To find the pressure giving Nb2Ru9Mo (P4/mmm) a density of 11.68 g/cm³ (tolerance 0.01 g/cm³), a series of r2SCAN calculations was run in VASP 6.6.1. Calculations are available only at the following settings: 0, 2, 4 and 6 GPa.

The first run, at 0 GPa, gives 11.46 g/cm³.

The last value is too low. Because pressure raises the density, the search moves to 4 GPa. The result there is 11.61 g/cm³.

A straight line through the last two runs reaches the target at about 5.9 GPa. The nearest available setting is 6 GPa, which gives 11.68 g/cm³.

This meets the target of 11.68 g/cm³ within the tolerance, and the search stops here.